The task is to find which of 16 crystals that contain calcium has a minimum direct gap of 6.2 eV, within 0.2 eV. The minimum direct gap is calculated for one candidate at a time, with PBE in VASP.

Earlier calculations provide the formation energy for each of the candidates, which we collect in the table below.

```
candidate          structure  formation energy (eV/atom)
BaCaSn2O6               Imm2                      −2.168
CaCdAsBr                Pmm2                      −0.902
RbKCa2F6               Fm-3m                      −3.448
CsCaBr3             P6_3/mmc                      −2.062
CaMgI2F2                R-3m                      −1.942
KCaCl3      cubic perovskite                      −2.230
Ca2TiSiO6             P4/mmm                      −2.971
Ca2TiSnO6                R3m                      −2.596
Ca2Li2AsP               Pmm2                      −0.909
CaZnCdTe3               P3m1                      −0.719
CaHf2PbO6              I-42m                      −2.970
Sr2CaTi2O7              I4mm                      −3.107
SrCaMg2H8              P-3m1                      −0.207
Ca4CSI2                 C2/m                      −1.184
Ba2CaMoO6              Fm-3m                      −2.722
CaPbTe2               P4/mmm                      −1.027
```

For crystals that contain calcium, earlier results indicate that the formation energy and the minimum direct gap mostly move in opposite directions, with a higher formation energy going with a smaller minimum direct gap. We let this guide the search. We start with CsCaBr3 and obtain a minimum direct gap of 4.2 eV. As this falls short, the next choice is RbKCa2F6, whose formation energy of −3.448 eV/atom is lower, and its result is 6.3 eV. We have therefore found the crystal in question and can stop here.